Using UPET with PET-OMat-S, we search for the pressure that gives BaSe (rock salt) a density of 4.841 g/cm³, accepting any result within 0.010 g/cm³ of this value. The setup permits computations at 0, 0.5, 1 and 1.5 GPa, and no further settings are included in the series.

The first run, at 0 GPa, gives 4.804 g/cm³.

As the current result is too low and pressure raises the density, the search continues on the side this indicates, with 1 GPa. That run gives 4.934 g/cm³.

A straight line through the last two runs reaches the target at about 0.28 GPa. The nearest available setting is 0.5 GPa, and there the calculation gives 4.871 g/cm³.

Since 0 GPa and 0.5 GPa are adjacent settings whose results bracket the target of 4.841 g/cm³, and neither result falls within the tolerance, the search closes without success. The best available choice is 0.5 GPa, at 4.871 g/cm³, and the straight line joining the two results meets the target at about 0.28 GPa.